Among 9 crystals of 5 elements, a crystal is sought whose mean nearest-neighbour distance is 2.0984 Å, to within 0.0200 Å. For this purpose the mean nearest-neighbour distance is calculated candidate by candidate with HSE06 using the unnamed code. The following table gives the mean atomic mass of the candidates, which is available before any calculation is made.

```json
[
  {"candidate": "CdCu2SiSe2S2", "structure": "Fmm2", "mean atomic mass (u)": 61.21},
  {"candidate": "ZrHfTiAlN", "structure": "Amm2", "mean atomic mass (u)": 71.71},
  {"candidate": "GaAg2BSe3S", "structure": "P1", "mean atomic mass (u)": 70.66},
  {"candidate": "Ag2HgGeSe2S2", "structure": "Fmm2", "mean atomic mass (u)": 88.88},
  {"candidate": "BaCaInRuO6", "structure": "F-43m", "mean atomic mass (u)": 48.93},
  {"candidate": "Zn3In3As2PTe3", "structure": "Cm", "mean atomic mass (u)": 92.02},
  {"candidate": "BaCaGaRuO6", "structure": "F-43m", "mean atomic mass (u)": 44.42},
  {"candidate": "CdCu2SnSe3S", "structure": "Cm", "mean atomic mass (u)": 78.40},
  {"candidate": "GaInAg2TeSe3", "structure": "P1", "mean atomic mass (u)": 95.60}
]
```

Earlier results for crystals of 5 elements show that those with a higher mean atomic mass mostly have a larger mean nearest-neighbour distance. This is used to guide the choice of candidates.

For the first candidate, ZrHfTiAlN, the calculation gives 2.2962 Å. The value is too high. The next candidate is therefore BaCaInRuO6, whose mean atomic mass is lower, at 48.93 u, and for which 2.1320 Å is obtained. This result is too high, so a crystal with a lower mean atomic mass is taken next: BaCaGaRuO6, with a mean atomic mass of 44.42 u. It gives 2.1056 Å. This crystal meets the target of 2.0984 Å within the tolerance and is thus the one that was sought. The search required three runs.